At which pressure does the minimum direct gap of GeO2 (rutile) reach 1.94 eV, within 0.04 eV? WC calculations in FLEUR MaX-R8.1 answer this. All structures were relaxed with PBEsol before these calculations. Runs are possible at 0, 4, 8 and 16 GPa, and at no other setting.

The first run, at 0 GPa, gives 1.54 eV. The run at the extreme setting returns a value below the target. This leaves settings on one side only, and the next candidate there is 8 GPa. It yields 1.94 eV. With this run the target 1.94 eV is met within the tolerance. The search is complete after two runs.